Target: an effective electron mass of 0.347 mₑ, within 0.020 mₑ. Candidates: 11 crystals of three elements. Method: rev-vdW-DF2 in VASP, one calculation per candidate. For every candidate, earlier calculations provide the minimum direct gap, listed below.

```
candidate         minimum direct gap (eV)
ZnSn5O6 (P4mm)                       1.31
Ga2Cd2O5 (P-3m1)                     0.86
WMoSe4 (P-6m2)                       1.29
Sn3Se5S (P3m1)                       0.72
WSeS (P-6m2)                         0.94
Sn4SeS7 (P3m1)                       0.98
ZnPbSe2 (Cm)                         0.99
GaB2N3 (C2/m)                        2.45
As3H5O10 (P-1)                       3.15
MgIn2S4 (P6_3mc)                     0.55
SnPb3I8 (P3m1)                       1.94
```

Previous results for crystals of three elements point to a simple pattern. Where the minimum direct gap is larger, the effective electron mass is mostly larger as well, and the search follows that. For the first candidate, Ga2Cd2O5, the calculated effective electron mass is 0.191 mₑ. That is too low, so a crystal with a larger minimum direct gap is next: SnPb3I8, whose minimum direct gap is 1.94 eV. It gives 0.354 mₑ. This crystal meets the target, so the search is done.